# Finding a crystal with a given longitudinal speed of sound among crystals that contain tungsten

The question was which of 14 crystals that contain tungsten had a longitudinal speed of sound of 8.0 km/s, within 0.1 km/s. We calculated the longitudinal speed of sound one candidate at a time, with PBEsol in the unnamed code.

Here is the volume per atom for each candidate, as known from earlier calculations.

```json
[
  {"candidate": "BaCaW2O8", "structure": "I-4", "volume per atom (Å³)": 14.656},
  {"candidate": "LiInW2O6", "structure": "Fm-3m", "volume per atom (Å³)": 11.982},
  {"candidate": "RuWGe2", "structure": "Heusler", "volume per atom (Å³)": 14.268},
  {"candidate": "ZnWN2", "structure": "P6_3/mmc", "volume per atom (Å³)": 9.736},
  {"candidate": "Ti3Al2W3", "structure": "R32", "volume per atom (Å³)": 15.468},
  {"candidate": "CrWSi4", "structure": "C2/m", "volume per atom (Å³)": 12.553},
  {"candidate": "Ta2WN3", "structure": "Amm2", "volume per atom (Å³)": 10.424},
  {"candidate": "TaNbW2", "structure": "F-43m", "volume per atom (Å³)": 16.458},
  {"candidate": "W2SiGe3", "structure": "Amm2", "volume per atom (Å³)": 14.519},
  {"candidate": "AgIrW2", "structure": "Pmm2", "volume per atom (Å³)": 15.154},
  {"candidate": "TiWC", "structure": "I-4m2", "volume per atom (Å³)": 12.631},
  {"candidate": "NbAl6W", "structure": "Cmmm", "volume per atom (Å³)": 15.222},
  {"candidate": "WMoC", "structure": "Pmn2_1", "volume per atom (Å³)": 12.234},
  {"candidate": "WB3", "structure": "R-3m", "volume per atom (Å³)": 9.069}
]
```

The choice was guided by earlier results for crystals that contain tungsten, where those with a larger volume per atom mostly had a lower longitudinal speed of sound.

1. The first candidate was RuWGe2, and its longitudinal speed of sound came out as 4.8 km/s.
2. That was too low, so the next crystal had a smaller volume per atom. It was WB3, with 9.069 Å³, and it gave 8.0 km/s.

This was the crystal we wanted, so we stopped there.